This memo records a search among 11 crystals that contain phosphorus for a density of 3.47 g/cm³ within 0.10 g/cm³, calculating one candidate at a time with PBE+D3(BJ) in VASP.

Known mean atomic mass for all candidates:

```
candidate,mean atomic mass (u)
CuBiP2Se6 (P-31c),80.8
P2Se5 (Fdd2),65.3
AlPN2 (Amm2),21.5
Al2B4P3N3 (Amm2),19.3
AlGaBP3 (P6_3mc),33.4
ScNbP2I2 (P2/m),75.6
LiYZn6P5 (I4mm),49.5
In2As3P4N3 (P3m1),51.7
AlB5PN5 (Cm),15.2
ZrPCl (P3m1),52.5
ScGa2AsP2 (P-6m2),53.5
```

Guide for crystals that contain phosphorus: a higher mean atomic mass mostly means a higher density, according to earlier results.

The search starts with CuBiP2Se6, which gives 5.64 g/cm³. The last value is too high. Moving to a lower mean atomic mass, the next candidate is LiYZn6P5, with 49.5 u. It gives 4.75 g/cm³. The result is above the target, so the next candidate has a lower mean atomic mass: Al2B4P3N3, at 19.3 u. It gives 2.41 g/cm³. A straight line through the last two results places the target at a mean atomic mass of about 33.0 u. Of the remaining candidates, AlGaBP3 is nearest, at 33.4 u, and gives 3.53 g/cm³. This crystal satisfies the requirement, so no further candidates are checked. Total: four runs.